The question is which biaxial strain in the (10-10) plane brings the volume per atom of SrHfCu10 (P6/mmm) to 13.66 Å³, within 0.02 Å³. Each run uses LDA in SIESTA 5.4.2. Only the settings -1.5, -0.75, 0, +0.75 and +1.5 % are available for runs.

The first run, at 0 %, gives 13.51 Å³.

The value so far is too low. Since stretching a crystal usually gives it more volume, the next run uses +1.5 %, which gives 13.66 Å³.

That meets the target of 13.66 Å³ within tolerance. The search stops here, after two runs.